Target effective electron mass among crystals of three elements

Here I try to find, out of 12 crystals of three elements, one whose effective electron mass is 1.42 mₑ within 0.03 mₑ. Each candidate is calculated separately with PBE+D3(BJ) in SIESTA 5.4.2.

Earlier calculations provide the minimum direct gap for each candidate, as follows.

| candidate | structure | minimum direct gap (eV) |
|---|---|---|
| BaIF | P4/nmm | 4.180 |
| Rb3BrCl2 | P-6m2 | 4.424 |
| BPO4 | I-4 | 8.176 |
| SiSnC2 | P3m1 | 2.162 |
| AlIn7P8 | P-42m | 0.976 |
| In2NCl | R3m | 0.808 |
| GaAlP2 | P-4m2 | 1.716 |
| CaBrCl | P2/m | 4.652 |
| BaLi4N2 | I4_1/amd | 1.121 |
| NaAgO | I4/mmm | 1.400 |
| ZnSiN2 | Pna2_1 | 3.943 |
| GaIn3Se4 | P3m1 | 0.355 |

In earlier results for crystals of three elements, the effective electron mass mostly rises with the minimum direct gap, so a larger minimum direct gap points to a larger effective electron mass. I picked candidates on that basis.

For Rb3BrCl2, the first candidate, I get 0.41 mₑ.

Since the value is below the target, I choose BPO4, whose minimum direct gap is larger at 8.176 eV. Its result is 1.41 mₑ.

This is the crystal I was looking for.